At which pressure does the density of LiBr (rock salt) come to 3.74 g/cm³, to within 0.01 g/cm³? Calculations with PBE+D3(BJ) in GPAW 26.7.0 are used to answer this. Calculations are available only at the following settings: 0, 0.5, 1 and 1.5 GPa.

At 0 GPa, the initial calculation yields 3.69 g/cm³. So far the result is too low. It is known that pressure raises the density. The search therefore moves to 0.5 GPa, which yields 3.75 g/cm³. This value meets the target of 3.74 g/cm³ within the tolerance, which concludes the search. By interpolation between the results, the setting for exactly 3.74 g/cm³ is estimated at about 0.417 GPa.